## Search among crystals with the rock-salt structure for a given minimum direct gap

Which of the 12 crystals with the rock-salt structure reaches a minimum direct gap of 6.3 eV, within 0.2 eV? To answer this, G0W0@PBE calculations in VASP are run for one candidate at a time. The crystal structures had been relaxed with PBEsol before these calculations. The following table gives the mean atomic mass of each candidate, which is already known.

```
candidate  mean atomic mass (u)
BaS                       84.70
BaSe                     108.15
KH                        20.05
MgSe                      51.64
KF                        29.05
CsCl                      84.18
CaSe                      59.52
SrSe                      83.30
BaO                       76.66
NaBr                      51.45
AgI                      117.39
BeS                       20.54
```

For crystals with the rock-salt structure, earlier results point to a link: a higher mean atomic mass usually comes with a smaller minimum direct gap. The search uses this as a guide.

1. First in line is CsCl, whose minimum direct gap is 7.6 eV.
2. Since the result is above the target, the next candidate has a higher mean atomic mass. The choice is BaSe (108.15 u), which gives 3.3 eV.
3. The last two results, joined by a straight line, point to a mean atomic mass near 91.43 u. Next is BaS, whose mean atomic mass of 84.70 u is closest, and it gives 3.5 eV.

After three runs, the screen ends without a match. Going by the results so far and the rule that guided the search, the wanted crystal should have a mean atomic mass between 84.18 u and 84.70 u, yet none of the untried candidates falls in that range. The closest result was that of CsCl, with 7.6 eV.